The task was to find the pressure at which the volume per atom of Zn2InCuSe4 (I-42m) reached 23.91 Å³, within 0.04 Å³. This was answered with calculations using PBE in VASP. Runs were limited to 0, 0.5, 1, 1.5 and 2 GPa, and the answer was sought among these settings only.

A first run was made at 0 GPa. It gave 24.54 Å³. The value at that point was too high. Since pressure lowers the volume per atom, the next run used 1 GPa, which gave 24.11 Å³. A linear estimate from the last two runs put the target at about 1.47 GPa, so we ran at 1.5 GPa, the closest setting available. It gave 23.92 Å³. The value fell within the tolerance around the target of 23.91 Å³, which ended the search.